The aim is to find the thickness of a film with (001) faces at which the electron affinity of AlN (rock salt) reaches 1.455 eV, within 0.010 eV. Calculations with PBE in VASP 6.6.1 answer this. The available runs cover the settings 6.1, 8.1, 10.1 and 12.2 Å. No other setting can be run.

The first run, at 6.1 Å, gives 1.724 eV. The first run was made at an extreme setting. Its result was too high. This left only the settings on one side as candidates. The next choice was 8.1 Å, which gave 1.568 eV.

A larger step in the same direction is needed. The run at 10.1 Å gives 1.494 eV. The change was in the right direction but insufficient. The search continues at 12.2 Å, which yields 1.455 eV. With 1.455 eV at 12.2 Å, the target is reached. This took four runs.